Among 9 crystals that contain thallium, a crystal with an effective hole mass of 0.90 mₑ ± 0.07 mₑ is sought. Candidates are calculated one by one with AM05 in SIESTA. The candidates and their band gap, taken from earlier calculations:

| candidate | band gap (eV) |
|---|---|
| TlPbI3 (Cmcm) | 2.019 |
| SrTlI3 (Cmcm) | 3.357 |
| Tl2BiAsCl8 (Immm) | 1.262 |
| Ti2Tl2AsPSe10 (Cm) | 0.720 |
| TiTlPSe5 (C2/m) | 0.797 |
| Cs3TlPb4Br12 (Pm) | 2.781 |
| TlBiTeSe (C2/m) | 0.347 |
| TiTlAsSe5 (P-1) | 0.639 |
| TlCu2Br3 (Cmcm) | 2.075 |

Trend for crystals that contain thallium from earlier results: larger band gap, mostly larger effective hole mass. The search follows this trend. Ti2Tl2AsPSe10 is taken first. Result: 1.03 mₑ. The value is above the target. The next candidate, TiTlAsSe5, has a smaller band gap (0.639 eV) and gives 0.89 mₑ. This is within the tolerance of the target, so this crystal is the one sought.